The task is to find the biaxial strain in the (0001) plane at which Sc4AlN5 (R-3m) has a density of 4.343 g/cm³, within 0.010 g/cm³. Calculations with LDA, run in CP2K 2026.2, provide the answer. The available runs cover 0, +1, +2 and +3 % and nothing in between.

The search opens at 0 %, where the result is 4.454 g/cm³. It is known that stretching a crystal usually lowers its density. With the current value too high, the search moves to +2 % and obtains 4.317 g/cm³. Between 0 % and +2 % the value should pass the target, so +1 % is the next choice. The result is 4.384 g/cm³. No setting reaches the target of 4.343 g/cm³. It lies between the results for the neighbouring settings +1 % and +2 %, but neither is within the tolerance. The closer of the two is +2 %, with 4.317 g/cm³, and a straight line between the two results meets the target at about +1.6 %.